# Searching among crystals with the rock-salt structure for a prescribed effective hole mass

Which of 8 crystals with the rock-salt structure attains an effective hole mass of 0.36 mₑ, within a tolerance of 0.03 mₑ? Candidates are calculated in turn, at the PBE level in Elk. The crystal structures had previously been relaxed with r2SCAN. Earlier calculations give the minimum direct gap of each candidate, as listed in the table below.

| candidate | minimum direct gap (eV) |
|---|---|
| NaI | 3.672 |
| KBr | 4.429 |
| MgO | 4.861 |
| MgS | 3.755 |
| RbI | 3.848 |
| KI | 3.940 |
| AgCl | 3.005 |
| MgSe | 2.546 |

Among crystals with the rock-salt structure, a larger minimum direct gap has generally gone together with a larger effective hole mass in earlier results. The search makes use of this.

We begin with NaI, which gives 0.78 mₑ. As the result exceeds the target, the next candidate should have a smaller minimum direct gap. MgSe, with 2.546 eV, yields 0.35 mₑ. The target of 0.36 mₑ is matched to within the tolerance, and the search among the crystals stops here.